Which strain along [010] under uniaxial stress brings the mean nearest-neighbour distance of Ba2SrTi3O9 (Pmm2) to 2.0885 Å, within 0.0005 Å, can be answered with MACE-MPA-0 calculations in MACE, and that is what was done here. The calculations can only be done at -1, 0, +1 and +2 %, not at values in between.

Starting at 0 %, the calculation yields 2.0846 Å. The value so far is too low, and since stretching a crystal usually moves its atoms apart, the next setting to try is +2 %, which gives 2.0912 Å. A straight line through the last two runs reaches the target at about +1.2 %. The nearest available setting is +1 %, which gives 2.0883 Å. That is within the tolerance of the target, so the search stops here.